Using PBE in the unnamed code, we look for the isotropic strain at which the pressure of CdTe (zinc blende) equals -0.5 GPa to within 0.2 GPa. We can run the calculation at -3, -2, -1, -0.5, +0.5, +1, +1.5, +2, +2.5 and +3 %, and at no other setting.

A first run at -2 % yields 2.5 GPa. The result so far is too high, and compressing the lattice raises the pressure. On that basis the search continues with -1 %, which returns 1.1 GPa. A straight line through the last two runs reaches the target at about +0.14 %. The nearest available setting is +0.5 %, which gives -0.5 GPa. This is within the tolerance, so the search ends here.